# Target Fermi velocity for Zn2PdRu (Pmm2): search over biaxial strain in the (010) plane

The aim is to find the biaxial strain in the (010) plane at which the Fermi velocity of Zn2PdRu (Pmm2) reaches 3.533 ×10⁵ m/s, within 0.010 ×10⁵ m/s. This is determined by calculations with LDA in GPAW. Runs can be performed at -0.5, 0, +0.5 and +1 %, and at no other setting.

Run 1 is made at 0 % and gives 3.667 ×10⁵ m/s. Too high so far. The direction cannot be inferred from a single run, so the next run is at +0.5 %, with a result of 3.593 ×10⁵ m/s. From a straight line through the two latest runs, the target lies at about +0.91 %. The nearest setting available is +1 %. It gives 3.534 ×10⁵ m/s. This meets the target within the tolerance. In total, three runs were needed.